Calculations with UPET, using PET-OMAD-S, are employed to determine the pressure at which the density of WMoO6 (Cmm2) equals 5.89 g/cm³ to within 0.01 g/cm³. Calculations are, however, available only at 0, 3, 6 and 9 GPa, so the answer must be drawn from these settings alone.

A first calculation at 0 GPa produces 5.59 g/cm³.

Because pressure raises the density, a value that is too low indicates which side of the range to explore. The next run, at 6 GPa, yields 5.80 g/cm³.

Drawing a straight line through the two most recent results, one expects the target at roughly 8.6 GPa. At 9 GPa, the nearest available setting, the value is 5.89 g/cm³.

With the target met to within the tolerance, nothing further is required.

The runs described above are listed in the table below, in the order in which they were carried out.

```
pressure (GPa)  density (g/cm³)
0                          5.59
6                          5.80
9                          5.89
```